# Target ionisation energy within films with (001) faces that contain fluorine

Target: an ionisation energy of 5.525 eV, within 0.100 eV, among 8 films with (001) faces that contain fluorine. Calculations run one candidate at a time, with PBE in GPAW. Geometries come from an earlier relaxation with PBEsol.

From earlier calculations, band gap for each candidate is as follows.

```
candidate      crystal structure    film  band gap (eV)
NaPF6(001)                 Fm-3m  11.7 Å            6.9
RbSO2F(001)               P2_1/m   6.8 Å            4.4
KF(001)                rock salt  21.2 Å            5.0
SnF2(001)               P4_12_12   8.2 Å            3.8
RbLiF2(001)                 C2/c   3.9 Å            5.0
K2MgH2F2(001)             I4/mmm  13.3 Å            3.5
NaZnF3(001)                 Pnma  10.8 Å            3.8
Li4NF(001)                I4_1/a   9.8 Å            0.9
```

The choice follows earlier results for films with (001) faces that contain fluorine: those with a larger band gap mostly have a higher ionisation energy as well.

1. The search begins with K2MgH2F2(001), whose ionisation energy is 4.268 eV.
2. That is below the target, so the next candidate should have a larger band gap: RbSO2F(001), whose band gap is 4.4 eV. It gives 6.038 eV.
3. The value lies above the target. A smaller band gap is called for, and SnF2(001), at 3.8 eV, gives 5.511 eV.

Close enough to 5.525 eV, so this crystal is the one looked for.